For LaYSc2O6 (P-3m1), the biaxial strain in the (10-10) plane required to bring the band gap to 3.23 eV, within 0.01 eV, was established by a series of PBE calculations with VASP. Only the settings 0, +1, +2 and +3 % could be sampled in the calculations.

A value of 3.17 eV resulted from the initial run at +2 %.

The first result is below the target, so a second point at +1 % was calculated to find the direction of change. A value of 3.20 eV was obtained.

From a straight line through the two most recent points, the target is expected at about 0.0 %. The run at 0 %, the nearest available setting, yielded 3.23 eV.

This result agrees with the target within the tolerance, so that no further runs were required.

The table below gives all of the preceding runs, arranged in the order of their execution.

| strain (%) | band gap (eV) |
|---|---|
| 2 | 3.17 |
| 1 | 3.20 |
| 0 | 3.23 |